Which of 15 point defects in crystals that contain silicon reaches a substitution energy of 1.304 eV, within 0.100 eV? Each candidate is calculated in turn with LDA in GPAW. The following table gives, for each candidate, the change in volume per atom obtained in earlier calculations.

```
candidate,crystal structure,defect,change in volume (%)
Si5Ge,P2/m,"As-doped, cell of 24 atoms",-0.34
Si3Ge,P3m1,"Mg-doped, cell of 36 atoms",1.31
NiSi2,fluorite,"Co-doped, cell of 24 atoms",-1.12
NbSiC2,P6_3mc,"Sc-doped, cell of 32 atoms",0.56
Si3As4,P-43m,"Sn-doped, cell of 28 atoms",1.58
Hf3Si3P8,Imm2,"Ta-doped, cell of 28 atoms",-1.65
Si4Ge5Sn,I-4,"Al-doped, cell of 30 atoms",0.74
Si6Ge5C,Cm,"Ga-doped, cell of 36 atoms",0.14
Si9Ge3N16,P1,"O-doped, cell of 28 atoms",1.30
Zr3Si5C8,P-4,"Al-doped, cell of 32 atoms",-4.94
Si3N4,P31c,"Ce-doped, cell of 28 atoms",5.85
Si4SnC5,Cm,"B-doped, cell of 30 atoms",1.29
SiGe7,R3,"B-doped, cell of 32 atoms",-2.78
WSi2,I4/mmm,"As-doped, cell of 27 atoms",0.89
La3Si3Sb,P-6m2,"Sn-doped, cell of 28 atoms",-0.01
```

Among point defects in crystals that contain silicon, a larger change in volume per atom has mostly come with a higher substitution energy in earlier results, which guides the selection.

1. The calculation for B-doped Si4SnC5, taken first, yields 1.659 eV.
2. Since the result lies above the target, the next candidate should have a smaller change in volume per atom. The choice is Sc-doped NbSiC2 (0.56 %), giving −0.671 eV.
3. This result is too low, so a crystal with a larger change in volume per atom is taken next: As-doped WSi2, with a change in volume per atom of 0.89 %. It gives 1.265 eV.

The search ends with As-doped WSi2, whose value of 1.265 eV meets the target, after three runs.